The question here is at which pressure the lattice parameter a of RuO4 (C2/c) reaches 9.13 Å, within 0.03 Å. Calculations with r2SCAN+D3(BJ) in VASP are used to answer it. Calculations are available only at the following settings: 0, 2, 4, 6 and 8 GPa.

The first run, at 8 GPa, gives 8.55 Å.

With the result too low, we can rely on a simple physical fact: pressure usually shortens the lattice parameters. The setting that this suggests next is 4 GPa, and it gives 8.74 Å.

The last step went the right way but not far enough, so we go on to 2 GPa, which gives 8.89 Å.

The last two runs, joined by a straight line, suggest about −1.2 GPa. We therefore try 0 GPa, the nearest available setting, which gives 9.14 Å.

This is close enough to 9.13 Å to end the search, which took four runs in total.